## Searching crystals that contain nickel for a chosen formation energy

Which of these 10 crystals that contain nickel reaches a formation energy of -0.27 eV/atom? A miss of up to 0.02 eV/atom is allowed. We compute the formation energy of one candidate after another, using PBE in SIESTA.

The table below gives the known mean atomic mass of each candidate.

```
candidate         mean atomic mass (u)
NiRu3Si8 (R-3m)                     49
Ni4Pt2Si5Ge (Pm)                    70
In3Ni3Sb2 (Pmm2)                    96
Ni4Mo (I4/m)                        66
Ni2Cu3Ir (P3m1)                     83
VNi4Mo (C2/m)                       64
Ni2PI (Pmn2_1)                      69
Ti2Ni2SiGe (R3m)                    52
ScNi5 (P6/mmm)                      56
NiCu4 (C2/m)                        63
```

Earlier results for crystals that contain nickel show a pattern. Those with a higher mean atomic mass mostly have a higher formation energy. This guides our choice. Our first choice is Ni2Cu3Ir. The calculation gives 0.08 eV/atom. That is too high. So we pick a crystal with a lower mean atomic mass: NiCu4, whose mean atomic mass is 63 u. It gives 0.02 eV/atom. Too high. The next candidate should have a lower mean atomic mass. We take NiRu3Si8 (49 u), which gives -0.26 eV/atom. That matches -0.27 eV/atom. The search ends after three runs.